The minimum direct gap of BeTe (wurtzite) depends on the biaxial strain in the (0001) plane. Which biaxial strain in the (0001) plane gives 2.865 eV, within 0.020 eV? RPBE calculations in GPAW are used to find out. Runs are available only at -1.5, -0.75, 0, +0.75 and +1.5 %.

First run: 0 %, giving 2.722 eV. The result is too low. One point does not give a direction. So the next run is at -1.5 %, giving 2.909 eV. Since the target falls between the runs at -1.5 % and 0 %, -0.75 % is tried next. It gives 2.815 eV. Neither -1.5 % nor -0.75 % gives a result within the tolerance, though 2.865 eV lies between the two. The best available is -1.5 %, which gives 2.909 eV. Interpolating linearly gives about -1.15 % for the target.